The task is to set the biaxial strain in the (0001) plane so that the minimum direct gap of SnS2 (CdI2 type) is 1.291 eV, give or take 0.030 eV. We use vdW-DF-cx calculations in SIESTA. The runs are limited to -1, -0.5, 0, +0.5 and +1 %.

The first result, at -1 %, is 1.555 eV. The search started at one end of the range, and the result was too high. That leaves only the settings on one side. I chose -0.5 % for the next run. The result was 1.427 eV. The last two runs give a linear estimate of about +0.03 %. The nearest available setting is 0 %. It gives 1.291 eV. This result is within the tolerance. The search took three runs in total.

All the runs described above are listed here in order.

```
strain (%)  minimum direct gap (eV)
-1                            1.555
-0.5                          1.427
0                             1.291
```